# Screening crystals of space group P-6m2 that contain selenium for a target maximum zone-centre phonon frequency without LO shift

We ask which of 9 crystals of space group P-6m2 that contain selenium has a maximum zone-centre phonon frequency without LO shift of 307 cm⁻¹, within 4 cm⁻¹, and calculate the maximum zone-centre phonon frequency without LO shift one candidate at a time with PET-MAD-S 1.6 in UPET 0.3.1. Earlier calculations give the volume per atom of each candidate, as the table lists.

| candidate | volume per atom (Å³) |
|---|---|
| Ca2SeS | 30.079 |
| Li6SeC | 13.311 |
| Nb2SeS | 16.593 |
| Ni2SeS | 14.181 |
| K6SeC | 34.149 |
| BiSbSe4 | 26.751 |
| Pb6SeS5 | 33.054 |
| Lu4AsPSe3 | 25.670 |
| Na6SeC | 22.267 |

The choice follows a trend in earlier results for crystals of space group P-6m2 that contain selenium: a larger volume per atom usually comes with a lower maximum zone-centre phonon frequency without LO shift.

1. For Ca2SeS, the first candidate, we obtain a maximum zone-centre phonon frequency without LO shift of 230 cm⁻¹.
2. The value falls short, so we move to Lu4AsPSe3, with a smaller volume per atom of 25.670 Å³. It returns 248 cm⁻¹.
3. The result falls short of the target. We therefore pick Na6SeC, whose volume per atom is smaller at 22.267 Å³, and obtain 321 cm⁻¹.

The screening stops at this point. For the target of 307 cm⁻¹, the results so far and the guiding rule call for a volume per atom between 22.267 Å³ and 25.670 Å³. None of the candidates still untried lies in that interval. Of the crystals computed, Na6SeC comes closest, with 321 cm⁻¹.